Using PBEsol in VASP, we calculate the Fermi velocity of 13 crystals of space group F-43m one at a time until one reaches 11.6 ×10⁵ m/s, within 0.3 ×10⁵ m/s.

As a starting point, the following table gives the mean nearest-neighbour distance of each candidate, taken from earlier calculations.

| candidate | mean nearest-neighbour distance (Å) |
|---|---|
| AlNi2Ag | 2.54 |
| MnInNiAu | 2.71 |
| InCuAgPd | 2.73 |
| InCdPtPb | 3.03 |
| AlAgPtRu | 2.67 |
| MnNiRuGe | 2.54 |
| CdAu2Sn | 2.96 |
| LiIn2Ag | 2.95 |
| TiNiCu2 | 2.51 |
| ZnAg2Ge | 2.79 |
| AlNiAgPt | 2.63 |
| LiCdPdSn | 2.81 |
| MgZnAgSb | 2.96 |

Earlier results give a useful pointer here: among crystals of space group F-43m, those with a larger mean nearest-neighbour distance tend, in most cases, to have a higher Fermi velocity as well. The search starts with LiIn2Ag, whose Fermi velocity is found to be 11.0 ×10⁵ m/s. That falls short of the target, which points to a larger mean nearest-neighbour distance. The next candidate is CdAu2Sn (2.96 Å), and it yields 11.5 ×10⁵ m/s. That crystal meets the target within the tolerance, so the search concludes here, having taken two runs.